The task is to pick, from 9 crystals that contain indium, a crystal whose maximum zone-centre phonon frequency without LO shift is 584.14 cm⁻¹, give or take 20.00 cm⁻¹. Each candidate is calculated in turn with r2SCAN+SOC, using the unnamed code. Before we begin, it helps to look at the mean nearest-neighbour distance of each candidate. The values come from earlier calculations and are shown below.

| candidate | structure | mean nearest-neighbour distance (Å) |
|---|---|---|
| Ga3In2As5 | C2 | 2.493 |
| GaInBiAs | R3m | 2.582 |
| Sc3InN4 | Cmmm | 2.245 |
| InAs | zinc blende | 2.645 |
| Cs2YInBr6 | Fm-3m | 3.100 |
| In4SbAsP2 | R3m | 2.606 |
| NaIn | Fd-3m | 3.172 |
| Ga3In2Sb5 | C2 | 2.695 |
| AlInC | half-Heusler | 2.520 |

Let us use what is already known about crystals that contain indium. For these crystals, earlier results show that a larger mean nearest-neighbour distance mostly comes with a lower maximum zone-centre phonon frequency without LO shift, and this helps us decide which candidate to try. We start with NaIn, whose maximum zone-centre phonon frequency without LO shift comes out as 175.39 cm⁻¹. Since the value is too low, a crystal with a smaller mean nearest-neighbour distance is chosen next. This is Sc3InN4, with 2.245 Å, and it gives 632.21 cm⁻¹. The result is above the target. Moving to a larger mean nearest-neighbour distance leads to Ga3In2As5, whose mean nearest-neighbour distance is 2.493 Å. The calculation gives 257.29 cm⁻¹. Here the search stops without a result. If we follow the rule that guided it and look at the values gathered so far, the mean nearest-neighbour distance we are after should be between 2.245 Å and 2.493 Å. No untried candidate sits inside those bounds. Of all the crystals we computed in three runs, Sc3InN4 came closest, with a value of 632.21 cm⁻¹.